For HgTe (zinc blende), the share of Te replaced by S was sought at which the maximum zone-centre vibration frequency equalled 213.0 cm⁻¹ to within 7.0 cm⁻¹. The maximum zone-centre vibration frequency was calculated with PBEsol using VASP 6.6.1. No settings other than 0, 25, 50, 75 and 100 % could be used for the runs.

The first run, at 0 %, gave 132.4 cm⁻¹.

Since the first run already lay at an end of the range and fell below the target, the remaining choices lay on a single side. The search moved to 25 %, where the result was 217.5 cm⁻¹.

This value satisfied the tolerance set for the target, and the search finished after two runs in total.

Exactly 213.0 cm⁻¹ would be reached, by interpolation between the runs, at about 23.7 %.